Using VASP and PBE, the formation energy of 14 crystals of space group Imm2 is calculated candidate by candidate until one reaches -2.84 eV/atom within 0.10 eV/atom.

Earlier calculations give the following values of mean nearest-neighbour distance for the candidates.

| candidate | mean nearest-neighbour distance (Å) |
|---|---|
| TaCrN2 | 2.121 |
| HfMoN2 | 2.211 |
| Be4CdSe4S | 2.232 |
| Co3NiCu | 2.453 |
| CaAl2In2 | 2.851 |
| BaAl2SnO6 | 2.002 |
| NbAlO4 | 1.836 |
| BaSrAs | 3.262 |
| Sc4AlIn2N7 | 2.212 |
| TiAl2Ru2W | 2.620 |
| CaZrSi2Sb2 | 2.759 |
| Hf2SiSnO8 | 1.930 |
| KLi2AuO2 | 2.078 |
| LiInCuS3 | 2.391 |

Since earlier results for crystals of space group Imm2 show that a larger mean nearest-neighbour distance mostly comes with a higher formation energy, the mean nearest-neighbour distance serves as a guide. The first candidate is KLi2AuO2, whose formation energy comes out as -1.00 eV/atom. To bring the result down, the search picks a crystal with a smaller mean nearest-neighbour distance: Hf2SiSnO8 (1.930 Å). It gives -2.75 eV/atom. Here we have found the crystal in question, and no further run is needed.